I looked for the biaxial strain in the (001) plane at which the mean nearest-neighbour distance of GeSnO4 (P2/c) comes to 1.932 Å, within 0.001 Å, using PBE in VASP 6.6.1. The available settings for runs are -2, -1, 0, +1 and +2 %, and no others.

Starting at +1 % gives 1.935 Å.

The value so far is too high. Since stretching a crystal usually moves its atoms apart, the next run was -1 %, which gave 1.929 Å.

The linear estimate from the last two runs is about 0.0 %. The closest setting available is 0 %, giving 1.932 Å.

That is close enough to 1.932 Å, so no further runs are needed.